Among 13 crystals that contain zirconium, a crystal is sought whose elastic constant C13 is 42.77 GPa, within 6.00 GPa. Each candidate is calculated in turn with PET-OMAD-S, using UPET 0.3.1.

The formation energy of every candidate is known from previous calculations and is tabulated as follows.

```json
[
  {"candidate": "MgZrH6", "structure": "R-3m", "formation energy (eV/atom)": -0.278},
  {"candidate": "Zr3CN", "structure": "R3m", "formation energy (eV/atom)": -1.222},
  {"candidate": "Zr2Nb2VN5", "structure": "R3m", "formation energy (eV/atom)": -1.472},
  {"candidate": "ZrN", "structure": "WC type", "formation energy (eV/atom)": -1.572},
  {"candidate": "ZrPd12Si3Ge2", "structure": "P-6", "formation energy (eV/atom)": -0.688},
  {"candidate": "Zr2Nb2RuN5", "structure": "R3m", "formation energy (eV/atom)": -1.185},
  {"candidate": "Mg2ZrTiS6", "structure": "R3", "formation energy (eV/atom)": -1.425},
  {"candidate": "ZrSn3Te8", "structure": "R-3m", "formation energy (eV/atom)": -0.264},
  {"candidate": "ZrBe12", "structure": "I4/mmm", "formation energy (eV/atom)": -0.168},
  {"candidate": "Zr3Mo3Si2", "structure": "R32", "formation energy (eV/atom)": -0.358},
  {"candidate": "ZrVC2", "structure": "P4/mmm", "formation energy (eV/atom)": -0.548},
  {"candidate": "ZrTiGe2", "structure": "P-6m2", "formation energy (eV/atom)": -0.676},
  {"candidate": "Zr2Ti4NbN7", "structure": "R-3m", "formation energy (eV/atom)": -1.826}
]
```

Among crystals that contain zirconium, a higher formation energy has in earlier results mostly gone with a lower elastic constant C13. The search makes use of this.

For the first candidate, Zr3Mo3Si2, the elastic constant C13 is found to be 112.31 GPa.

Since the result is too high, ZrBe12 is chosen next for its higher formation energy of -0.168 eV/atom. The result is 44.09 GPa.

This crystal is the one sought, and the search ends here.